Task: find the pressure that gives ScAl2BiO6 (I-42m) a lattice parameter a of 5.237 Å, within 0.004 Å. The answer comes from PBE calculations done in CP2K 2026.2. The search is limited to the settings 0, 2, 4 and 8 GPa, since runs are possible there and nowhere else.

The first run, at 4 GPa, gives 5.217 Å. The current result is too low, and pressure usually shortens the lattice parameters. The search therefore continues with 2 GPa, which gives 5.239 Å. That lies within the tolerance around the target of 5.237 Å. The search stops here.